**Looking through crystals with the antifluorite structure for the right maximum zone-centre phonon frequency without LO shift**

Goal: find a crystal among 8 crystals with the antifluorite structure with a maximum zone-centre phonon frequency without LO shift of 152.0 cm⁻¹ ± 10.0 cm⁻¹. Each candidate gets its own r2SCAN run in VASP. The table lists the volume per atom of each candidate, known from previous calculations.

```
candidate  volume per atom (Å³)
Mg2C                      13.23
Mg2Si                     21.11
Cd2C                      16.64
Be2C                       6.76
Pd2Si                     15.36
Al2Cu                     15.69
In2Ag                     24.16
Ca2C                      20.56
```

Among crystals with the antifluorite structure, a larger volume per atom has mostly gone with a lower maximum zone-centre phonon frequency without LO shift in earlier results, so the search uses that as a guide.

Starting with Mg2C, the calculated maximum zone-centre phonon frequency without LO shift is 418.7 cm⁻¹. The result is above the target, so the next candidate should have a larger volume per atom. Mg2Si has 21.11 Å³ and comes out at 286.4 cm⁻¹. That's too high, so next is a crystal with a larger volume per atom: In2Ag, at 24.16 Å³. It gives 128.9 cm⁻¹. Nothing found after three runs. The goal was 152.0 cm⁻¹, and the results point to a volume per atom somewhere between 21.11 Å³ and 24.16 Å³. No candidate left to try sits in that range. The nearest value came from In2Ag, with 128.9 cm⁻¹.